The aim is to find the pressure at which SiO2 (P3_221) has a minimum direct gap of 7.812 eV, to within 0.040 eV. Calculations use mBEEF in VASP 6.6.1. The available runs cover 0, 4, 8 and 12 GPa and no other settings.

The first run, at 0 GPa, gives 7.089 eV. Run one was made at the edge of the available settings. Its value was too low, which leaves settings on one side only. Setting 8 GPa comes next and gives 7.663 eV. Going further in the same direction, the run at 12 GPa gives 7.827 eV. That meets the target of 7.812 eV within the tolerance. The search ends after three runs. An interpolation between the runs puts the exact value of 7.812 eV at about 11.63 GPa.